At what biaxial strain in the (0001) plane does the in-plane stress of MoS2 (P6_3/mmc) reach −2.589 GPa, within 0.600 GPa? We answer this with PBE+D3(BJ) calculations in GPAW. Only -2, -1, +1 and +2 % can be used as settings for the runs.

Starting at −2 %, we obtain −6.061 GPa.
At this stage the value is too low. Given that more stretching needs more tensile stress, the next setting is −1 %, at −2.922 GPa.
This is close enough to −2.589 GPa, and the search ends after two runs.